Locating a chosen longitudinal speed of sound among crystals of four elements

This search looks for a longitudinal speed of sound of 5.667 km/s, within 0.050 km/s, among 8 crystals of four elements. Each candidate is calculated in turn with SevenNet-l3i5 in SevenNet. The following table gives the known mean atomic mass for all candidates.

```json
[
  {"candidate": "SrAl2Ge2O8", "structure": "P-3", "mean atomic mass (u)": 32},
  {"candidate": "YCoNi3B", "structure": "C222", "mean atomic mass (u)": 56},
  {"candidate": "Zn6Al3GaO12", "structure": "Cm", "mean atomic mass (u)": 33},
  {"candidate": "MgZnGe4O10", "structure": "Amm2", "mean atomic mass (u)": 34},
  {"candidate": "LaYTa2O8", "structure": "P2", "mean atomic mass (u)": 60},
  {"candidate": "ZnIn2SnO6", "structure": "R-3", "mean atomic mass (u)": 51},
  {"candidate": "SrTa2PbO6", "structure": "Fm-3m", "mean atomic mass (u)": 75},
  {"candidate": "Mn3FeCo4P4", "structure": "Pm", "mean atomic mass (u)": 48}
]
```

Previous results on crystals of four elements indicate that the longitudinal speed of sound is mostly lower where the mean atomic mass is higher. The search relies on this trend.

1. We start with SrTa2PbO6, which gives 5.426 km/s.
2. The result undershoots. A lower mean atomic mass should help, so we take LaYTa2O8 (60 u). It returns 5.196 km/s.
3. LaYTa2O8 does not follow the trend. Its result moves away from the target, so the mean atomic mass is not the sole guide. The search goes on. Since the value is below the target, we try Mn3FeCo4P4, with a lower mean atomic mass of 48 u. This gives 5.638 km/s.

This lies within the tolerance, so this crystal is the one looked for.